At which strain along [1-100] under uniaxial stress does the band gap of CdZnS2 (P3m1) reach 1.24 eV, within 0.01 eV? Calculations with PBEsol in GPAW answer this. Values are available at -3.6, -2.4, -1.2 and 0 %. Other settings have no entries.

The first run, at 0 %, gives 1.32 eV. The first run used a setting at one end of the range. Its result was too high. Only settings on one side are left. The next run uses -2.4 % and gives 1.24 eV. This is within the tolerance. The search ends here.